**Finding which of the films with (11-20) faces reach a wanted electron affinity**

Among 10 films with (11-20) faces, a crystal with an electron affinity of 4.153 eV is sought, with a tolerance of 0.030 eV. Each candidate is calculated in turn, using AM05 in SIESTA. Each crystal structure had first been relaxed using PBE. Earlier calculations give the band gap of every candidate. These values are collected in the table below.

```
candidate        crystal structure    film  band gap (eV)
TiSi3C4(11-20)                P3m1   7.8 Å           0.73
In3As2P(11-20)                P3m1   6.5 Å           0.63
Cd4SeS3(11-20)                P3m1  10.6 Å           1.73
AlGaSbAs(11-20)                R3m   6.4 Å           0.18
Al2In3P5(11-20)                R3m   4.1 Å           2.08
Al2InSb3(11-20)               P3m1   9.0 Å           0.89
Al3AsP2(11-20)                P3m1   3.9 Å           2.17
GaInSb2(11-20)                 R3m   9.1 Å           0.72
Ga2BiP(11-20)                  R3m   8.4 Å           0.73
Al5As3P2(11-20)                R3m   8.0 Å           1.21
```

For films with (11-20) faces, earlier results link band gap and electron affinity. Those with a larger band gap mostly have a smaller electron affinity. This relation guides the choice.

The first candidate is Al3AsP2(11-20). Its electron affinity comes out as 3.536 eV. Since the result is too low, Al5As3P2(11-20) is chosen next for its smaller band gap of 1.21 eV. It yields 4.144 eV. With this result, the target of 4.153 eV is met within the tolerance. The crystal sought has thus been found.